The aim is to find which of 8 films that contain selenium has an ionisation energy of 4.8 eV, within 0.1 eV. The ionisation energy is calculated with optB88-vdW in VASP, one candidate at a time. Structural relaxation was carried out in advance with PBEsol, and the values were calculated for those structures.

For each candidate, the band gap has been computed before. The following table lists these values.

```
candidate         crystal structure                     film  band gap (eV)
CdSe(10-10)                wurtzite                   11.2 Å          1.094
GeSnTeSe(010)                   R3m                    6.3 Å          0.354
K2SeBr2O5(11-20)                  –  12 Å, Se at the surface          2.260
Ge5Te2Se2S(010)                  Cm                    4.0 Å          1.394
Pb2SeS(110)                  P4/mmm                   12.0 Å          0.973
MgPbSeS(11-20)                  R3m                    4.0 Å          2.475
OsSe2(001)                        –   9 Å, Se at the surface          0.281
Os3Te2Se4(001)                    –   9 Å, Te at the surface          0.232
```

In earlier results for films that contain selenium, candidates with a larger band gap have mostly had a higher ionisation energy. This is used here to narrow the choice.

The search starts with OsSe2(001). Its calculated ionisation energy is 5.0 eV. To bring the value down toward the target, we move to a smaller band gap with Os3Te2Se4(001), whose band gap is 0.232 eV. Its result is 4.8 eV. This crystal is therefore the one that was looked for, and the search ends here.